Target: a band gap of 0.91 eV for GeO2 (P3_121), within 0.01 eV. Calculations with PBEsol in the unnamed code search over share of O replaced by Se. Runs can be made at 0, 66.7, 83.3 and 100 % and at no other settings.

The first run, at 66.7 %, gives 1.29 eV. The value exceeds the target, and the right direction is not yet clear. At 100 %, the result is 0.91 eV. The result lies within tolerance, and the search is complete after two runs.